Among 11 crystals that contain lead, I searched for one with a formation energy within 0.070 eV/atom of −1.728 eV/atom, calculating the candidates one at a time with PBE in the unnamed code.

Values of the volume per atom from earlier calculations are available for all candidates. They are listed here.

| candidate | structure | volume per atom (Å³) |
|---|---|---|
| TaSnPb2O6 | P4/mmm | 14.233 |
| Cd2Pb3Te3Se2 | Cm | 38.881 |
| Hf2Pb2P3Cl3 | P-6m2 | 23.068 |
| ScPb2BiO6 | Amm2 | 15.175 |
| ZnPb | CsCl type | 24.516 |
| ZnPbSe2 | I4/mcm | 24.168 |
| FeMoPbP | Pm | 16.663 |
| Si2Ge3Pb | Cm | 25.266 |
| Cs2Pb2I5Br | I4/mmm | 50.757 |
| NbSnPb2O6 | Pmm2 | 16.458 |
| ZnPbTe2 | R3m | 37.881 |

For crystals that contain lead, earlier results indicate that a larger volume per atom mostly goes with a higher formation energy, and I chose the candidates with this in mind.

1. For the first candidate, Cs2Pb2I5Br, the formation energy is −1.179 eV/atom.
2. That is too high, so I turned next to a crystal with a smaller volume per atom: Cd2Pb3Te3Se2, whose volume per atom is 38.881 Å³. It gives −0.375 eV/atom.
3. Against the rule of thumb, Cd2Pb3Te3Se2 took the result further from the target. The volume per atom alone does not decide the outcome, and the search goes on. Since the result is too high, the next candidate has a smaller volume per atom. I chose FeMoPbP (16.663 Å³), which gives 0.039 eV/atom.
4. The result for FeMoPbP moved away from the target, against the rule of thumb, so the volume per atom is not all that counts. I continue the search. Since the result is too high, the next candidate has a smaller volume per atom. I chose TaSnPb2O6 (14.233 Å³), which gives −1.684 eV/atom.

This crystal is the one I was looking for.